### Finding the biaxial strain in the (001) plane that gives Sr2HfTiO6 (Fm-3m) a chosen in-plane stress

For Sr2HfTiO6 (Fm-3m), we look for the biaxial strain in the (001) plane at which the in-plane stress equals 3.273 GPa within 0.800 GPa. Each run uses PET-OMAD-S in UPET 0.3.1. The calculations cover only the settings -2, -1, +1 and +2 %.

The first run, at -2 %, gives -8.478 GPa.

The value so far is too low. Since more stretching needs more tensile stress, the next run moves to -1 %, which gives -3.988 GPa.

From a linear estimate through the last two points, the target lies at about +0.6 %. At +1 %, the closest available setting, the calculation gives 3.560 GPa.

The result is close enough to the target of 3.273 GPa, so no further run is needed.

For reference, the next table gathers all of these runs in the sequence in which they were performed.

```
strain (%)  in-plane stress (GPa)
-2                         -8.478
-1                         -3.988
1                           3.560
```